### Finding a target minimum direct gap among films that contain tin

Which of these 9 films that contain tin has a minimum direct gap of 0.92 eV, to within 0.06 eV? We find out by calculating candidates one after another with PBE in VASP.

We already have the mean nearest-neighbour distance of every candidate from earlier calculations. The table sums it up.

| candidate | crystal structure | film | mean nearest-neighbour distance (Å) |
|---|---|---|---|
| Cs2SnI4Br2(101) | I4/mmm | 20.5 Å | 3.0530 |
| GeSnO4(110) | I4_1md | 4.7 Å | 1.8880 |
| CdSnP2(11-20) | R3m | 4.2 Å | 2.4755 |
| SnSe(001) | rock salt | 12.0 Å | 2.7674 |
| SnPb2SeS2(11-20) | P3m1 | 4.3 Å | 2.7132 |
| Tl2CdSnTe4(100) | I-42m | 4.3 Å | 3.0211 |
| Mg2ZnSnO4(001) | – | 9 Å, Sn at the surface | 2.1149 |
| Si2GeSnC2(010) | Cm | 3.5 Å | 1.9366 |
| Sn2Sb2Se5(010) | Cm | 11.8 Å | 2.6755 |

Earlier results for films that contain tin show that a larger mean nearest-neighbour distance mostly goes with a smaller minimum direct gap. We use that to guide the choice. First up is CdSnP2(11-20), with a minimum direct gap of 1.43 eV. The result is above target, so a larger mean nearest-neighbour distance is called for. SnSe(001) has 2.7674 Å and comes out at 0.51 eV. A linear estimate from the last two points lands at about 2.6373 Å for mean nearest-neighbour distance. The closest remaining candidate is Sn2Sb2Se5(010) (2.6755 Å), which gives 0.94 eV. This crystal fits the requirement, which wraps up the search after three runs.